**Picking one of the crystals of three elements by its mean nearest-neighbour distance**

Task: among 16 crystals of three elements, locate one whose mean nearest-neighbour distance lies within 0.0400 Å of 2.5384 Å. Each candidate gets its own PET-OMat-S calculation in UPET. The table below gives the mean atomic mass, known in advance, for each candidate.

| candidate | structure | mean atomic mass (u) |
|---|---|---|
| BaFe2P2 | I4/mmm | 62 |
| Ti3Cu2Mo | P4/mmm | 61 |
| Si2GeN4 | Pm | 26 |
| NaAuCl2 | P4/mmm | 73 |
| Si3GeSn2 | Imm2 | 66 |
| Ni7Si2Ge2 | P3m1 | 56 |
| Y2CuO4 | I4/mmm | 44 |
| Mn2FeCo5 | C2/m | 58 |
| AgSnSb3 | Cm | 118 |
| VGaO4 | Cmmm | 31 |
| GaInN2 | Pmc2_1 | 53 |
| NbMo3O8 | P2/m | 42 |
| AlCoCu | I4mm | 50 |
| PdPt3Ge4 | Pm | 123 |
| Y3ScCu4 | Im-3m | 71 |
| Ga4AsN3 | Pmm2 | 49 |

Within crystals of three elements, earlier results show that a higher mean atomic mass mostly means a larger mean nearest-neighbour distance. The search relies on this rule for these crystals only. Starting candidate NaAuCl2. Result: 2.7505 Å. Above target, so a lower mean atomic mass is next: Mn2FeCo5 (58 u) gives 2.4529 Å. The linear estimate from the last two results points to a mean atomic mass near 62 u. The closest remaining candidate is BaFe2P2, at 62 u. Result: 2.4321 Å. The value for BaFe2P2 drifts away from the target. The mean atomic mass guides the search only in part, and we proceed. We need a higher value and turn to Y3ScCu4, with a higher mean atomic mass of 71 u. It returns 2.9607 Å. A straight line through the last two results puts the target at a mean atomic mass of about 64 u. Of the candidates left, Si3GeSn2 comes nearest (66 u) and gives 2.5241 Å. That settles it. This crystal is the one sought, found after five runs.